A search was undertaken among 14 crystals that contain cerium for a volume per atom of 22.031 Å³, within 0.500 Å³. Candidates are treated individually, with PBE in CP2K 2026.2.

The mean atomic mass of each candidate is already known and is listed in the following table.

| candidate | structure | mean atomic mass (u) |
|---|---|---|
| CeCo2Si2 | I4/mmm | 62.83 |
| CePdBi | half-Heusler | 151.84 |
| CeRu4P12 | Im-3 | 53.89 |
| Ce2ZrO6 | Immm | 51.94 |
| Ce2ZrO6 | I4/mmm | 51.94 |
| Ce3HfO8 | Pm-3m | 60.57 |
| Ce3ZrO8 | P4/mmm | 53.30 |
| CeSO | half-Heusler | 62.73 |
| CeO2 | I4_1/amd | 57.37 |
| Ce2ZrO6 | P-3m1 | 51.94 |
| CeZr3 | Cu3Au type | 103.45 |
| CeO2 | fluorite | 57.37 |
| CeHf3O8 | Pm-3m | 66.97 |
| CeSeO | half-Heusler | 78.36 |

For crystals that contain cerium, a higher mean atomic mass has mostly been accompanied by a larger volume per atom in earlier results. This relation is used to direct the search.

The first candidate is CeO2 (I4_1/amd), whose volume per atom comes out as 18.414 Å³.

The last result is too low, so a crystal with a higher mean atomic mass was taken next: CeSeO, with a mean atomic mass of 78.36 u. It gave 22.071 Å³.

As this agrees with the target of 22.031 Å³, the crystal in question is the one sought, found after two runs.